Which of 10 crystals of space group P1 that contain sulfur reaches a density of 5.456 g/cm³ within 0.100 g/cm³? I address this with PBE calculations in VASP 6.6.1, one candidate after another. The following table lists the mean atomic mass of all candidates, which is known beforehand.

```
candidate	mean atomic mass (u)
Mg3S2	27.41
GaHgS	100.79
ZrS	61.64
Mg4Zn3Be5S12	30.13
TiSnS4	49.14
Mg3Cd2S5	45.80
Ta2SN4	64.28
Mg3CdS4	39.20
Cd2S5	55.02
Mg3Zn7S10	42.56
```

Since earlier results for crystals of space group P1 that contain sulfur mostly pair a higher mean atomic mass with a higher density, I use the mean atomic mass to pick which candidate to try. I start with Mg3Zn7S10, whose density comes out as 3.359 g/cm³. Since the value is too low, the next candidate should have a higher mean atomic mass. I take Ta2SN4 (64.28 u), which yields 5.950 g/cm³. From a linear estimate based on the last two results, I expect the target near a mean atomic mass of 60.14 u. The nearest remaining candidate is ZrS, at 61.64 u, which yields 5.395 g/cm³. This crystal matches the target of 5.456 g/cm³ within the tolerance, so it is the one I was looking for. The search took three runs.